**Finding the biaxial strain in the (0001) plane that gives B2SbP (R3m) a target phonon-limited electron mobility at 300 K in the strained plane**

For B2SbP (R3m), the biaxial strain in the (0001) plane is varied until the phonon-limited electron mobility at 300 K in the strained plane comes to 370.30 cm²/(V s) within 20.00 cm²/(V s). Runs use Quantum ESPRESSO 7.5 with PBEsol. For the mobility, the bands were fitted to HSE06 in VASP, and the electron–phonon couplings come from a GGA in Quantum ESPRESSO. Each run must use one of the following settings: 0, +1, +2 and +3 %.

The first run, at 0 %, gives 548.11 cm²/(V s).

The first run used an end of the available range and gave a value above the target. Only settings on one side remain, so +1 % is run next. It gives 510.09 cm²/(V s).

Since the last step fell short, the next run goes on to +2 % and gives 418.03 cm²/(V s).

The last step went the right way but not far enough, so the next run is at +3 %, further on. It gives 323.25 cm²/(V s).

Neither of the neighbouring settings +2 % and +3 % gives a result within the tolerance, although 370.30 cm²/(V s) lies between their results. The nearer result is that of +3 %, 323.25 cm²/(V s). The target would be reached at about +2.5 % on a straight line between them.